For 13 crystals that contain tin, the Young's modulus is computed one by one with PET-MAD-S 1.6 using UPET, until a value of 367.61 GPa within 10.00 GPa is found.

In the following table, the volume per atom known from earlier calculations is shown for each candidate.

```
candidate       structure  volume per atom (Å³)
Au2SnTe3             Imm2                32.589
Si7SnC8              P3m1                11.061
SnPb4Te5           I4/mmm                34.620
Si3GeSn2N8             Pm                12.475
LiScSn       half-Heusler                20.935
Si3Sn                C2/m                23.348
Sr4AlIn3Sn4          P3m1                30.925
Si22SnC              Amm2                19.608
Mg2SnPb2S5            R3m                22.633
PtSnTe4              Imma                31.588
GaAg6Sn              Pmm2                17.931
Si6GeSnC8              Cm                11.249
AuPdSn8              C222                24.883
```

The choice is guided by earlier results for crystals that contain tin, in which the Young's modulus is mostly lower where the volume per atom is larger.

A first calculation is made for Sr4AlIn3Sn4, giving 58.07 GPa. Since the result is too low, a smaller volume per atom is required. The candidate Si7SnC8 (11.061 Å³) gives 369.72 GPa. The crystal looked for is thus identified, its result matching the target of 367.61 GPa.